## Finding a crystal with a set mean nearest-neighbour distance among crystals that contain germanium

Using SevenNet-l3i5 in SevenNet, we calculate the mean nearest-neighbour distance of 12 crystals that contain germanium one by one until a value of 2.3118 Å, within 0.0400 Å, turns up. The mean atomic masses of all candidates are available beforehand and listed here:

```
candidate             mean atomic mass (u)
Ge3Sn (P-3m1)                         84.1
Ca4Mg3Ge4Pb (P-43m)                   60.9
Ca2ZnGe (Fmmm)                        54.5
Co2SiGe (Pmn2_1)                      54.6
TaAlGe2O6 (Fm-3m)                     44.9
HfGeSn2O8 (Pm)                        51.4
MnCoNiGe (F-43m)                      61.3
Li2ZnGeSe2S2 (Fmm2)                   46.7
Hf4AlGeC2 (P-6m2)                    104.7
TiGe2SnO6 (Pmm2)                      40.8
HfTiGe2O8 (Cmmm)                      41.6
ZnGeAsP (I2_12_12_1)                  61.0
```

Among crystals that contain germanium, a higher mean atomic mass has mostly gone with a larger mean nearest-neighbour distance in earlier results, and this guides which candidate we try.

For Ge3Sn, the first crystal calculated, the mean nearest-neighbour distance is 2.5423 Å. The last value is too high. A lower mean atomic mass points to MnCoNiGe, at 61.3 u, which gives 2.4927 Å. That result is too high, so a crystal with a lower mean atomic mass comes next: HfGeSn2O8, whose mean atomic mass is 51.4 u. It gives 2.0068 Å. A linear estimate based on the last two results gives a mean atomic mass of about 57.6 u. The closest remaining candidate, Co2SiGe with 54.6 u, gives 2.3110 Å. The value is within the tolerance, so the search ends with this crystal after four runs.